# Screening crystals that contain aluminium for a target density of states near the Fermi level

Which of 12 crystals that contain aluminium has a density of states near the Fermi level of 0.217 states/eV per atom, within 0.020 states/eV per atom? I calculate the density of states near the Fermi level candidate by candidate with vdW-DF2 in SIESTA 5.4.2. Before these calculations, I had relaxed the crystal structures with PBEsol. Known beforehand is the mean atomic mass of each candidate, as listed here:

```
candidate,mean atomic mass (u)
Al2Co3Cu3 (Amm2),53
YAl2 (cubic Laves),48
ZnAlIr4B4 (C2/m),90
SrAl2 (cubic Laves),47
AlInIr4B4 (C2/m),95
AlIn3AsN3 (Pm),61
TiAl2Ag (P-6m2),52
Al2GaBSb4 (P3m1),78
ScAl2 (cubic Laves),33
AlCuAg (P3m1),66
AlIn3SbN3 (Pm),67
LaAlGe (I4_1md),80
```

Earlier results for crystals that contain aluminium show that those with a higher mean atomic mass mostly have a lower density of states near the Fermi level. I use this to guide the choice of the next candidate.

1. The first candidate is Al2Co3Cu3, which gives 0.877 states/eV per atom.
2. Too high. The next candidate has a higher mean atomic mass: AlInIr4B4 (95 u). The result is 0.164 states/eV per atom.
3. Linear estimate from the last two results: the target at a mean atomic mass near 92 u. The closest remaining candidate is ZnAlIr4B4, with 90 u, and it yields 0.208 states/eV per atom.

That matches the target of 0.217 states/eV per atom within the tolerance, and I stop after three runs.